Out of 15 nickel-doped crystals that contain oxygen, which one has a gap between filled and empty levels of 1.482 eV, within 0.060 eV? We calculate gap between filled and empty levels one candidate at a time with r2SCAN in VASP 6.6.1.

The table below collects the change in volume per atom of the candidates, as found in earlier calculations.

```json
[
  {"candidate": "Sr3HfTi2O9", "crystal structure": "P-3m1", "defect": "Ni-doped, cell of 30 atoms", "change in volume (%)": -2.284},
  {"candidate": "ZrO2", "crystal structure": "P2_1/c", "defect": "Ni-doped, cell of 24 atoms", "change in volume (%)": -2.498},
  {"candidate": "Li3AlGa2O6", "crystal structure": "C2/m", "defect": "Ni-doped, cell of 48 atoms", "change in volume (%)": 1.583},
  {"candidate": "Cu2O", "crystal structure": "Pn-3m", "defect": "Ni-doped, cell of 24 atoms", "change in volume (%)": -0.644},
  {"candidate": "NaFeO2", "crystal structure": "P4_12_12", "defect": "Ni-doped, cell of 32 atoms", "change in volume (%)": -0.625},
  {"candidate": "BiFeO3", "crystal structure": "R3c", "defect": "Ni-doped, cell of 30 atoms", "change in volume (%)": -1.086},
  {"candidate": "LaFe2BiO6", "crystal structure": "R3", "defect": "Ni-doped, cell of 30 atoms", "change in volume (%)": -1.035},
  {"candidate": "MgZn2CdO4", "crystal structure": "Amm2", "defect": "Ni-doped, cell of 32 atoms", "change in volume (%)": -0.289},
  {"candidate": "MgZnO2", "crystal structure": "R3m", "defect": "Ni-doped, cell of 32 atoms", "change in volume (%)": -0.195},
  {"candidate": "AlBO3", "crystal structure": "R-3c", "defect": "Ni-doped, cell of 40 atoms", "change in volume (%)": 1.034},
  {"candidate": "SrTiO3", "crystal structure": "I4/mcm", "defect": "Ni-doped, cell of 40 atoms", "change in volume (%)": -1.485},
  {"candidate": "Li2TaNbO6", "crystal structure": "R3", "defect": "Ni-doped, cell of 40 atoms", "change in volume (%)": 0.501},
  {"candidate": "Ba2HfTiO6", "crystal structure": "Amm2", "defect": "Ni-doped, cell of 40 atoms", "change in volume (%)": -0.874},
  {"candidate": "Cr2CoO4", "crystal structure": "spinel", "defect": "Ni-doped, cell of 28 atoms", "change in volume (%)": -0.258},
  {"candidate": "BaSrTi2O6", "crystal structure": "Amm2", "defect": "Ni-doped, cell of 40 atoms", "change in volume (%)": -1.490}
]
```

In nickel-doped crystals that contain oxygen, the trend from earlier results is that the gap between filled and empty levels is mostly smaller where the change in volume per atom is larger. We'll let that guide the choice.

First up is Ni-doped Cu2O: 0.469 eV.

This is too low. A crystal with a smaller change in volume per atom is next. This is Ni-doped Sr3HfTi2O9, with a change in volume per atom of -2.284 %. It gives 1.451 eV.

This crystal fits, and the search ends after two runs.